I am searching 11 crystals that contain cadmium for a longitudinal speed of sound of 6.23 km/s, within 0.07 km/s, calculating one candidate at a time with PBE in VASP. Earlier calculations give the following volumes per atom for the candidates:

| candidate | volume per atom (Å³) |
|---|---|
| In2CdSe4 (spinel) | 27.70 |
| Cd3Hg2Te4Se (I-4m2) | 35.16 |
| La2CdS4 (spinel) | 29.18 |
| CdHg4Te5 (I-4m2) | 36.77 |
| Ca2ZnCdSe4 (P4/mmm) | 24.39 |
| KCdF3 (cubic perovskite) | 17.87 |
| Cd2HgSeS2 (P3m1) | 27.63 |
| MgCdO2 (P4/mmm) | 12.02 |
| MgZnCd2Se2S2 (Fmm2) | 25.52 |
| CdS (P6_3mc) | 26.17 |
| CdO (zinc blende) | 17.12 |

Among crystals that contain cadmium, a larger volume per atom has mostly gone with a lower longitudinal speed of sound in earlier results, so I let that guide the choice. The first candidate is KCdF3, and its longitudinal speed of sound comes out as 4.64 km/s. The result is below the target, so I picked MgCdO2, with a smaller volume per atom of 12.02 Å³. Result: 6.19 km/s. Close enough to 6.23 km/s. This is the one.